**The strain normal to the plane of Ga3InSe4 (P3m1) as a function of biaxial strain in the (0001) plane: locating the target**

For Ga3InSe4 (P3m1), we are looking for the biaxial strain in the (0001) plane that gives a strain normal to the plane of −1.04 % within 0.10 %. Each run is a PBE+D3(BJ) calculation in the unnamed plane-wave code. Runs are only possible at -2, -1, +1 and +2 %.

We started at +2 % and got −1.32 %. So far the result is too low. Since a crystal that is stretched in a plane usually gets thinner across it, we moved to −1 % next, and that gave 0.64 %. With the target somewhere between the runs at −1 % and +2 %, we picked +1 %, which lies between them. It comes out at −0.65 %. The search ends without a match. The target of −1.04 % falls between the results for +1 % and +2 %, two neighbouring settings, yet both miss the tolerance. +2 % comes closest at −1.32 %, and interpolating linearly puts the target at roughly +1.6 %.